Using VASP with PBEsol, we search for the share of Cl replaced by Br at which the formation energy of CsPbCl3 (cubic perovskite) comes to −1.44 eV/atom within 0.01 eV/atom. The choice is restricted to the settings 0, 33.3, 66.7 and 100 %, since runs are possible at these values only.

Our first run is at 0 % and gives −1.54 eV/atom.
Next came 33.3 %, which gave −1.49 eV/atom. It was chosen because the first run, made at the outermost setting, had produced a value that was too low, leaving only the settings on one side.
A straight line through the last two runs reaches the target at about 67 %. The nearest available setting is 66.7 %, which gives −1.44 eV/atom.
This is close enough to the target of −1.44 eV/atom, within the tolerance, and the search ends after three runs.